HfMoN2 (P-6m2) with the pressure varied to match a required lattice parameter a

The exercise asked at which pressure the lattice parameter a of HfMoN2 (P-6m2) reached 2.938 Å, within 0.002 Å. Calculations with PBE in GPAW were used to answer it. Calculations were limited to the settings 0, 3, 6, 9 and 12 GPa.

The search started with a run at 0 GPa, which gave 2.960 Å. At this stage the value was too high. It is known that pressure usually shortens the lattice parameters. The search therefore continued with 6 GPa, and the result was 2.938 Å. This was within the tolerance of the target, and the search ended after two runs.